## Searching among films that contain scandium for a chosen minimum direct gap

The search here runs through 16 films that contain scandium, looking for a minimum direct gap of 3.17 eV within 0.10 eV. Each candidate is calculated in turn with PBE, using VASP.

For every candidate, the mean nearest-neighbour distance is known from previous calculations:

\begin{tabular}{lrrr}
\hline
candidate & crystal structure & film & mean nearest-neighbour distance (Å) \\
\hline
ScGaIn2O6(11-20) & P-6m2 & 6.9 Å & 2.00 \\
ScGaN2(11-20) & P3m1 & 6.8 Å & 1.95 \\
Y2ScAlN4(11-20) & R-3m & 6.6 Å & 2.04 \\
ScAl2InN4(11-20) & R-3m & 6.2 Å & 1.96 \\
ScPO4(110) & I4\_1/amd & 9.4 Å & 1.65 \\
Sc3AlIn2N6(100) & C2/m & 13.5 Å & 2.17 \\
Sc5GaN6(100) & C2/m & 6.8 Å & 2.17 \\
ScAlN2(110) & P4/mmm & 4.3 Å & 2.05 \\
Sc2GeTe2Se2(100) & Imm2 & 8.6 Å & 2.68 \\
ScAl2GaN4(110) & P4mm & 10.7 Å & 2.02 \\
Sc2TiSiO7(010) & Cm & 4.4 Å & 1.78 \\
ScAlO3(001) & C2/m & 6.4 Å & 1.93 \\
Sc2Si2O7(110) & C2/m & 5.1 Å & 1.72 \\
YScN2(100) & P4/nmm & 6.7 Å & 2.16 \\
Sc2Al5N7(0001) & – & 15 Å, Sc at the surface & 1.91 \\
ScInN2(010) & Pmmn & 9.2 Å & 2.25 \\
\hline
\end{tabular}

Guided by earlier results for films that contain scandium, the search relies on the finding that those with a larger mean nearest-neighbour distance mostly show a smaller minimum direct gap.

A calculation for ScGaIn2O6(11-20) opens the search and yields 1.58 eV. Below the target, then. Next in line is Sc2Si2O7(110), chosen for its smaller mean nearest-neighbour distance of 1.72 Å, and it gives 3.63 eV. The last two points suggest, along a straight line, a mean nearest-neighbour distance near 1.78 Å. Among those left, Sc2TiSiO7(010) is closest at 1.78 Å, and its result is 3.16 eV. This is the crystal the search was looking for, found after three runs.